This search looks for the thickness of a hydrogen-capped film with (111) faces that gives Ge (diamond) a band gap of 0.462 eV. The tolerance is 0.020 eV. Each run uses LDA in CP2K 2026.2. The search is limited to 6.6, 9.9, 13.1 and 16.4 Å. Runs cannot be made at any other setting.

At 6.6 Å, the first calculation gives 0.894 eV. Run one sat at the edge of the available settings. It came out too high. The remaining candidates all lie on one side. Next is 13.1 Å. Its value is 0.542 eV. The target is still ahead in the same direction. The next setting is 16.4 Å. It yields 0.472 eV. This lies within the tolerance. The search took three runs.